The task: find one of 13 crystals that contain tungsten whose formation energy is -0.409 eV/atom, within 0.060 eV/atom. We calculate candidates one by one with PBE in VASP. The mean atomic mass needs no new calculation. The table shows it for each candidate.

```
candidate   structure  mean atomic mass (u)
HfWN             P3m1                   125
TiW2        CdI2 type                   139
Co3Ru3WMo        P3m1                    95
W3Mo       Cu3Au type                   162
Ba2WO5           Pnma                    67
W3MoSi8          P2/m                    73
TaWMoP3          P3m1                    92
TaVWC3           Imm2                    75
WTeO6             R-3                    51
WSnSe5           I4mm                   100
NbW4Si9Ge        I4mm                    77
Mn2W4B          Fd-3m                   122
CoWB             Pnma                    85
```

We draw on earlier results for crystals that contain tungsten. In these, a higher mean atomic mass mostly means a higher formation energy. That steers the choice.

The search begins with TaVWC3, at a formation energy of -0.314 eV/atom. Above the target. Next comes W3MoSi8, with a lower mean atomic mass of 73 u. It gives -0.377 eV/atom. That matches the target of -0.409 eV/atom, and we stop here after two runs.